# Volume per atom of Sc3AlInN5 (R3m) as a function of strain along [1-100] under uniaxial stress

The objective is a volume per atom of 11.21 Å³ for Sc3AlInN5 (R3m), to within 0.01 Å³, by adjusting the strain along [1-100] under uniaxial stress. Each run is a PBE calculation in VASP. Calculations are available only at the following settings: -2, -1, 0, +1 and +2 %.

The first run, at +1 %, gives 11.29 Å³. The value so far is too high. Since stretching a crystal usually gives it more volume, the next run uses -1 %, which gives 11.17 Å³.

A linear estimate from the last two runs places the target near -0.3 %. The run is therefore made at 0 %, the closest available setting, and gives 11.23 Å³. The search ends without a setting that satisfies the tolerance. Between the adjacent settings -1 % and 0 % the result crosses 11.21 Å³, but neither value is close enough. Of the two, 0 % comes closest with 11.23 Å³. Interpolating linearly, the target would be reached at about -0.3 %.